Search across 11 crystals of three elements. Target elastic constant C33: 134.4 GPa ± 7.0 GPa. Each candidate is run with PET-OMat-S in UPET. Earlier calculations supply volume per atom for all candidates, listed below.

| candidate | structure | volume per atom (Å³) |
|---|---|---|
| AlCo2Cu2 | I4/mmm | 11.55 |
| Hf4GaN3 | P6_3/mmc | 13.63 |
| AlCu2Mo3 | P4/mmm | 14.29 |
| CeIrAs | P6_3/mmc | 20.56 |
| ZnCo6P4 | P-6m2 | 11.27 |
| PdRuSi4 | P4/mmm | 15.65 |
| AuSbO2 | R-3m | 17.75 |
| Co5NiAg6 | P3m1 | 14.43 |
| Ga2Cu3Ag | P3m1 | 14.49 |
| Si5Pb3C4 | P3m1 | 17.66 |
| Sr2Zn5Cd5 | P-6m2 | 22.74 |

Among crystals of three elements, earlier results link a larger volume per atom to a lower elastic constant C33 in most cases. The search uses this to pick the next candidate. Run 1, Sr2Zn5Cd5: 73.5 GPa. This lies below the target. A crystal with a smaller volume per atom is tried next: CeIrAs, at 20.56 Å³. The result is 136.6 GPa. The result is close enough to 134.4 GPa, so this crystal is the one. Search finished.